At which pressure does the minimum direct gap of CF4 (C2/c) reach 11.08 eV, within 0.03 eV? This section answers the question with r2SCAN+D4 calculations in the unnamed code. The set of allowed settings is limited to 0, 1, 2, 3 and 4 GPa.

The first run, at 0 GPa, gives 10.55 eV.
The first run was made at an extreme setting, and the result was below the target. This leaves settings on one side only. We therefore try 1 GPa next and obtain 10.78 eV.
If we draw a straight line through the last two results, it meets the target at roughly 2.3 GPa. We use the closest setting, 2 GPa, and obtain 10.95 eV.
From the last two runs, a linear estimate gives about 2.8 GPa. The run at 3 GPa, the nearest setting available, yields 11.08 eV.
This is within the tolerance, so the search ends after four runs.